Li6BrClO2 (P4/mmm): choice of strain along [001] under uniaxial stress for a target minimum direct gap

The target is a minimum direct gap of 4.362 eV for Li6BrClO2 (P4/mmm), with a tolerance of 0.007 eV. The setting varied is strain along [001] under uniaxial stress. Each run is an LDA calculation in Elk 10.4.9. All calculations start from structures that had been relaxed with PBE. The settings that can be computed are 0, +1.2, +2.4 and +3.6 %.

At 0 %, the first result is 4.410 eV. The search began at the end of the range. That first value was too high. So the remaining settings all lie on one side. Next comes +2.4 %, which gives 4.313 eV. The next setting comes from a straight line through the last two runs, which gives about +1.2 %. The nearest available choice is +1.2 %. The run there gives 4.366 eV. The search ends here, after three runs. The result is within the tolerance.